At what biaxial strain in the (001) plane does the volume per atom of GeSnC2 (Cm) reach 14.05 Å³, to within 0.02 Å³? We answer this with calculations using PBEsol in GPAW. The runs are restricted to -0.5, 0, +0.5 and +1 %, and no other settings can be used.

The first run, at +0.5 %, gives 13.93 Å³. Our value is too low. It is known that stretching a crystal usually gives it more volume, so the search continues with +1 %. This gives 14.04 Å³. The target of 14.05 Å³ is met within the tolerance, and the search ends here.